Selection of a crystal by minimum direct gap from crystals of space group R3

Target: a minimum direct gap of 2.773 eV, within 0.100 eV, among 13 crystals of space group R3. Each candidate is calculated in turn with PBEsol in ABINIT.

Each candidate's mean nearest-neighbour distance, as obtained in earlier calculations, is given in the table.

\begin{tabular}{lr}
\hline
candidate & mean nearest-neighbour distance (Å) \\
\hline
Sc3GaO6 & 2.00 \\
LuAl2GaO6 & 1.92 \\
Li2TiMoO6 & 1.87 \\
Li2HfMoO6 & 1.94 \\
Li2ZrTeO6 & 1.96 \\
Li2ZrMoO6 & 1.94 \\
Al3InO6 & 1.90 \\
LuAl3O6 & 1.90 \\
AlGa3S6 & 2.38 \\
Li2NbBiO6 & 1.97 \\
Ru4Si3Ge & 2.40 \\
Na2TaNbO6 & 2.01 \\
Li2NbVO6 & 1.84 \\
\hline
\end{tabular}

Among crystals of space group R3, a larger mean nearest-neighbour distance has mostly gone with a smaller minimum direct gap in earlier results. The search uses this as a guide. The minimum direct gap of Li2ZrMoO6, the first candidate, comes out as 3.178 eV. Too high, so we move to a larger mean nearest-neighbour distance: Sc3GaO6, with 2.00 Å, gives 4.441 eV. The result for Sc3GaO6 runs against the rule of thumb and away from the target, showing that more than the mean nearest-neighbour distance counts. The search goes on. Since the value exceeds the target, AlGa3S6 follows, with a larger mean nearest-neighbour distance (2.38 Å) and a result of 1.268 eV. Since the value falls short of the target, Na2TaNbO6 follows, with a smaller mean nearest-neighbour distance (2.01 Å) and a result of 2.695 eV. The result meets the target of 2.773 eV within tolerance, and the search ends with this crystal after four runs.